Tuning the minimum direct gap of C (diamond) by strain along [001] under uniaxial stress

This search determines the strain along [001] under uniaxial stress that brings the minimum direct gap of C (diamond) to 5.81 eV, within 0.04 eV. Calculations use GFN1-xTB and are performed in tblite. Runs are available only at the following settings: -3, -2, -1 and 0 %.

At 0 %, the calculated value is 6.04 eV.

Run 1 was made at an extreme setting, and its result was too high. The search therefore continues on one side only, with -1 %. Result: 5.79 eV. This is within the tolerance, and the search ends.